I look for the biaxial strain in the (100) plane that gives BaTiO3 (P4mm) a density of 6.08 g/cm³, within 0.02 g/cm³. Method: PBEsol, run in Quantum ESPRESSO. I have no settings other than -3, -1.5, 0, +1.5 and +3 % to work with.

Starting point +1.5 %. Result: 5.95 g/cm³.

I need to correct a value that is too low. Given that stretching a crystal usually lowers its density, the setting to try is 0 %. It yields 6.07 g/cm³. That is within the tolerance, so I stop here.